The aim here is to find the biaxial strain in the (001) plane at which W3O8 (Cmmm) has a density of 8.19 g/cm³, within 0.02 g/cm³, using CHGNet 0.3.0 calculations in the chgnet package. The permitted settings are fixed at -1.5, -0.75, 0, +0.75 and +1.5 %, and no other values can be requested.

A first calculation at 0 % returns 8.42 g/cm³. Because stretching a crystal usually lowers its density and the current value is too high, the workflow selects +1.5 % as the next setting. It returns 8.19 g/cm³. This meets the target of 8.19 g/cm³ within the tolerance, which concludes the search.